# The biaxial strain in the (001) plane at which Sr3ZrHf2O9 (P4/mmm) reaches a target density

Runs with r2SCAN in VASP 6.6.1 are used to find the biaxial strain in the (001) plane at which Sr3ZrHf2O9 (P4/mmm) has a density of 6.90 g/cm³, to within 0.03 g/cm³. Calculations are available only at the following settings: -3, -1.5, 0, +1.5 and +3 %.

At 0 %, the first run yields 6.76 g/cm³. As the result to date is too low, and because stretching a crystal usually lowers its density, the search moves to -1.5 %. This gives 6.92 g/cm³. This value is acceptable, being within the tolerance, and the search concludes with two runs in all.